### Tuning the density of WSiGe (Cmcm) by strain along [100] under uniaxial stress

At which strain along [100] under uniaxial stress does the density of WSiGe (Cmcm) come to 11.201 g/cm³, within 0.010 g/cm³? Calculations with PET-OMAD-S in UPET answer this. Runs are available only at the following settings: -1.6, -0.8, 0, +0.8 and +1.6 %.

The first run, at +1.6 %, gives 11.005 g/cm³.

At this point the value is too low. We know that stretching a crystal usually lowers its density. Following that, the next choice is +0.8 %, and the result is 11.069 g/cm³.

From a straight line through the two latest results, the target should be reached at roughly -0.85 %. At -0.8 %, the nearest setting available, the result is 11.197 g/cm³.

The result lies within the tolerance, and the search is finished.